# Finding the pressure that gives SrCaZrHfO6 (F-43m) a chosen band gap

I tried to determine the pressure at which SrCaZrHfO6 (F-43m) reaches a band gap of 4.210 eV, allowing a deviation of 0.006 eV. All runs were done with r2SCAN in GPAW. I could only run the calculations at 0, 3, 6 and 12 GPa.

I began with a run at 0 GPa, which gave 4.082 eV. I began with the extreme setting, but the value it gave was too low. All remaining settings lay on one side of it. With 6 GPa I obtained 4.153 eV.

Using the last two runs for a linear estimate, I expected the target at roughly 10.8 GPa. At 12 GPa, the closest setting I had, the result was 4.211 eV. That is close enough to the target of 4.210 eV, and the search ended after three runs.